Among 13 crystals of space group I-42m, a crystal is sought whose effective electron mass equals 0.40 mₑ to within 0.06 mₑ. Candidates are calculated one after the other with PBE in CP2K.

Values of the band gap, known from earlier calculations, are tabulated below for all candidates.

```
candidate	band gap (eV)
YAl2BiO6	2.5
LuYIn2O6	1.8
CrBi2O6	2.4
ScCd2CuS4	1.1
Al4As3P	1.6
Na3NbO8	2.7
CsYSn2O6	0.5
KLaZr2O6	3.5
KScTi2O6	1.9
KLaTi2O6	1.8
SrCaSn2O6	1.7
Li2ZnSnS4	1.7
Zr3HfO8	4.1
```

In earlier results for crystals of space group I-42m, the band gap and the effective electron mass mostly rise together: a larger band gap goes with a larger effective electron mass. This is used to select candidates.

For Na3NbO8, the first candidate, the calculated effective electron mass is 1.72 mₑ.

This is too high, so a crystal with a smaller band gap is taken next: CsYSn2O6, whose band gap is 0.5 eV. It gives 0.22 mₑ.

A straight line through the last two results puts the target at a band gap of about 0.8 eV. Of those left, ScCd2CuS4 comes nearest (1.1 eV), and it gives 0.30 mₑ.

A straight line through the last two results puts the target at a band gap of about 1.9 eV. Of the remaining candidates, KScTi2O6 comes nearest (1.9 eV), and it gives 1.27 mₑ.

A straight line through the last two results puts the target at a band gap of about 1.2 eV. Al4As3P comes nearest among those left, at 1.6 eV. It gives 0.40 mₑ.

This crystal is the one looked for, and no further candidates need to be examined.